Which of 13 crystals of space group Cmc2_1 has a band gap of 1.383 eV, within 0.200 eV? To find out, I calculated the band gap of the candidates one at a time with r2SCAN in VASP. The table below lists the formation energy of each candidate, as known from earlier calculations.

| candidate | formation energy (eV/atom) |
|---|---|
| RbKTe3 | -0.867 |
| Na2SiO3 | -2.595 |
| Ba2YInSe5 | -1.933 |
| Si3Ge2C | 0.076 |
| Pt4Si3Ge | -0.636 |
| TaNbN2 | -1.368 |
| Li2GeS3 | -1.053 |
| Ga4SbAs3 | -0.362 |
| NbAlO4 | -2.919 |
| Ba2YScSe5 | -2.233 |
| Mg3Ti2O7 | -3.179 |
| Li2GeO3 | -2.175 |
| ZrW2N3 | -0.717 |

Among crystals of space group Cmc2_1, a higher formation energy has mostly gone together with a smaller band gap in earlier results, and this guided the search.

Starting with NbAlO4, I obtained a band gap of 3.482 eV.

Since this exceeds the target, I turned to a crystal with a higher formation energy, namely TaNbN2 (-1.368 eV/atom), and obtained 0.000 eV.

Joining the last two results by a straight line suggests a formation energy of about -1.984 eV/atom. I took Ba2YInSe5 (-1.933 eV/atom), the nearest of those left, and obtained 1.624 eV.

I regret that the search ended without finding a crystal that meets the requirement. By the rule that guided it and by the results obtained, the formation energy of the wanted crystal should fall between -1.933 eV/atom and -1.368 eV/atom. No untried candidate lies in that interval. Of all the crystals computed, Ba2YInSe5 came closest, with 1.624 eV.